## Identification of a crystal with a given maximum zone-centre phonon frequency without LO shift among crystals of space group P6/mmm that contain oxygen

Among 9 crystals of space group P6/mmm that contain oxygen, one is sought whose maximum zone-centre phonon frequency without LO shift equals 838.6 cm⁻¹ to within 6.0 cm⁻¹. Candidates are calculated in turn with PET-OMAD-S, using UPET 0.3.1.

The mean nearest-neighbour distance of each candidate, known from earlier calculations, is listed in the table below.

```
candidate  mean nearest-neighbour distance (Å)
NaMo3O9                                  1.966
WO3                                      1.904
WMoO6                                    1.900
MoSeO6                                   1.836
TeSeO6                                   1.874
MoTeO6                                   1.923
ReSeO6                                   1.857
NaSb3O9                                  2.012
ReMoO6                                   1.875
```

The selection is guided by a trend found earlier for crystals of space group P6/mmm that contain oxygen: those with a larger mean nearest-neighbour distance tend to have a lower maximum zone-centre phonon frequency without LO shift.

NaSb3O9 is calculated first and gives 779.9 cm⁻¹. This is too low, so a crystal with a smaller mean nearest-neighbour distance is taken next: NaMo3O9, whose mean nearest-neighbour distance is 1.966 Å. It gives 838.0 cm⁻¹. Since this result is within the tolerance, the crystal in question is the one looked for.